Which pressure gives Ti2InC (P6_3/mmc) a lattice parameter c of 13.65 Å, within 0.02 Å, is the question here, and calculations with PBEsol in the unnamed plane-wave code settle it. We restrict the runs to 0, 3, 6, 9 and 12 GPa, and no intermediate settings are computed.

The first run, at 0 GPa, gives 14.03 Å. The search now has a value that is too high. Because pressure usually shortens the lattice parameters, it turns to 3 GPa, and this run produces 13.92 Å. Drawing a straight line through the two latest results puts the target near 10.4 GPa. At 9 GPa, the closest setting on offer, the result is 13.73 Å. The linear estimate from the last two runs points to about 11.5 GPa. We run the nearest available setting, 12 GPa, and obtain 13.65 Å. With this result inside the tolerance, the search concludes.